Finding the share of In replaced by Ga that gives InAs (zinc blende) a chosen density

We want to know at which share of In replaced by Ga the density of InAs (zinc blende) comes to 5.497 g/cm³, allowing a deviation of 0.020 g/cm³. Calculations with PBE+D3 in GPAW give the answer. Keep in mind that the settings are fixed in advance. Only 0, 25, 50, 75 and 100 % can be used.

As a starting point, we take 75 %. The result is 5.227 g/cm³. The value is below the target. With only one run, the direction is not yet known, so we try 25 % next, which gives 5.417 g/cm³. If we draw a straight line through the last two results, it meets the target at roughly 4 %. We use the closest setting, 0 %, and obtain 5.485 g/cm³. That is close enough to 5.497 g/cm³, and no further runs are needed.